Among 12 crystals of three elements, find one with a density of 5.59 g/cm³ (tolerance 0.30 g/cm³). Calculations: PET-OMAD-S in UPET, one candidate per run.

For all candidates the mean atomic mass is known already:

| candidate | structure | mean atomic mass (u) |
|---|---|---|
| Ta3NbC4 | Pmmm | 85 |
| Li3AgCl4 | Pm-3m | 34 |
| BaLiSb | P6_3/mmc | 89 |
| TaMo3N4 | C2/m | 66 |
| LiSbTe2 | R-3m | 96 |
| Al2In3P5 | I-4m2 | 55 |
| Na4H3I | Pm-3m | 28 |
| ScTiGa2 | Pmm2 | 58 |
| Al5Sb4P | R3m | 65 |
| Zn3CdS4 | P-43m | 55 |
| ScAl2Ni3 | P-3m1 | 46 |
| Al2Ga3N5 | Imm2 | 33 |

The choice uses a trend from earlier results for crystals of three elements: where the mean atomic mass is higher, the density is mostly higher too.

The first candidate is BaLiSb, with a density of 4.79 g/cm³.

Too low. A higher mean atomic mass should help, so the next candidate is LiSbTe2, with a mean atomic mass of 96 u. It gives 5.84 g/cm³.

That is the one, so no further candidates need to be checked.